# Selecting from crystals of three elements by minimum direct gap

The question here is which of 8 crystals of three elements has a minimum direct gap of 0.907 eV, within 0.100 eV. The minimum direct gap was calculated with G0W0@PBE in VASP, for one candidate at a time. Before these calculations, the structures were relaxed with a different method, HSE06. The following table gives the known mean atomic mass of each candidate.

| candidate | mean atomic mass (u) |
|---|---|
| ScAgO2 (R-3m) | 46 |
| NaScO2 (R-3m) | 25 |
| LiScO2 (R-3m) | 21 |
| ScAuO2 (R-3m) | 68 |
| CuScO2 (R-3m) | 35 |
| GaCuTe2 (I-42d) | 97 |
| MgCN2 (R-3m) | 16 |
| Na2CO3 (P6_3/mmc) | 18 |

For crystals of three elements, earlier results indicate that the minimum direct gap is mostly smaller where the mean atomic mass is higher. The choice of candidates follows this trend.

Starting with ScAuO2, we obtain a minimum direct gap of 3.061 eV.

Too high a value calls for a higher mean atomic mass. The next candidate is GaCuTe2, at 97 u, and it gives 0.966 eV.

This crystal therefore meets the requirement, and no further candidates need to be calculated.